Task: among 9 crystals that contain silicon, find one with a minimum direct gap of 4.42 eV ± 0.20 eV. Candidates are calculated one by one with revPBE in ABINIT. Relaxation of the structures had been done with r2SCAN in advance. Already available for all candidates is the mean atomic mass:

```
candidate    structure  mean atomic mass (u)
SiC           wurtzite                    20
Si2Ge             P3m1                    43
Si2GeC5             Cm                    24
Si2GeO6           C222                    25
SiC        zinc blende                    20
TiSiC2            P3m1                    25
Si2CO6            C222                    18
SiGeO4            Imm2                    27
ZrSiC2          P6_3mc                    36
```

Previous results show that, for crystals that contain silicon, the mean atomic masses and minimum direct gaps mostly move in opposite directions: a higher mean atomic mass goes with a smaller minimum direct gap. The choice was made accordingly. Si2GeO6 is calculated first: 5.00 eV. This is too high, so a crystal with a higher mean atomic mass is taken next: SiGeO4, with 27 u. It gives 4.37 eV. This matches the target within the tolerance, and the search ends with this crystal.